This section looks for an effective hole mass of 0.245 mₑ, to within 0.030 mₑ, among 9 crystals that contain cadmium. The effective hole mass of each candidate is computed separately with PBEsol in VASP. Values of the band gap for all candidates were available from earlier calculations and are collected below.

```json
[
  {"candidate": "ZnCd4HgS6", "structure": "Pm", "band gap (eV)": 0.73},
  {"candidate": "CdF2", "structure": "fluorite", "band gap (eV)": 2.89},
  {"candidate": "MgCd4Te2Se3", "structure": "R3m", "band gap (eV)": 0.31},
  {"candidate": "BeCd2Se3", "structure": "I-4m2", "band gap (eV)": 1.02},
  {"candidate": "MgCdO2", "structure": "I-42d", "band gap (eV)": 1.15},
  {"candidate": "Cd4Te2SeS", "structure": "Cm", "band gap (eV)": 0.40},
  {"candidate": "Mg3CdH8", "structure": "Cmmm", "band gap (eV)": 2.11},
  {"candidate": "Sc2Zn2CdO6", "structure": "R3m", "band gap (eV)": 1.39},
  {"candidate": "ZnCd3SeS3", "structure": "Pm", "band gap (eV)": 1.09}
]
```

Earlier results for crystals that contain cadmium show that those with a larger band gap mostly have a larger effective hole mass. This trend guides the choice of candidates.

1. The search begins with Sc2Zn2CdO6. Its effective hole mass is 1.042 mₑ.
2. The result exceeds the target. The next candidate therefore has a smaller band gap: ZnCd4HgS6 (0.73 eV), which gives 0.244 mₑ.

This crystal satisfies the tolerance and is the one looked for, and the search concludes after two runs.